We are looking for a crystal among 14 crystals that contain calcium whose maximum zone-centre phonon frequency without LO shift is 830.4 cm⁻¹, to within 50.0 cm⁻¹. Each candidate is calculated with SevenNet-0 in SevenNet 0.13.0, one after the other. For each candidate, the bulk modulus is known from previous calculations, as listed below.

| candidate | structure | bulk modulus (GPa) |
|---|---|---|
| Ca3SnSe | Pm-3m | 48.3 |
| RbCaCO3F | P-6m2 | 48.5 |
| Ca2LuRuO6 | C2/m | 145.3 |
| Ca3SnO | Pm-3m | 53.5 |
| Ca2ZnO3 | P-6m2 | 90.4 |
| CaTi2PbO6 | Pmm2 | 66.1 |
| Ca2SbF | P4/mmm | 43.1 |
| Ca6SnO8 | Fm-3m | 97.0 |
| CaHgC2O6 | R-3 | 76.2 |
| CaCuSe2 | P4/mmm | 49.5 |
| CaTiO2F2 | R3m | 126.3 |
| Ba2CaHf3O9 | P-3m1 | 164.8 |
| BaCaZr2O6 | Fm-3m | 155.7 |
| CaIn2SbP | P6_3mc | 38.9 |

For crystals that contain calcium, previous results suggest that the bulk modulus and the maximum zone-centre phonon frequency without LO shift tend to rise together: a higher bulk modulus mostly means a higher maximum zone-centre phonon frequency without LO shift. The search makes use of this.

The first candidate is Ca6SnO8, and its maximum zone-centre phonon frequency without LO shift comes out as 502.2 cm⁻¹.

The target lies higher, so we went to a crystal with a higher bulk modulus: Ca2LuRuO6, at 145.3 GPa, which gives 708.9 cm⁻¹.

Too low. We therefore moved to a higher bulk modulus and took BaCaZr2O6, with 155.7 GPa. It yields 817.2 cm⁻¹.

This crystal is the one we were looking for, so the search stops here.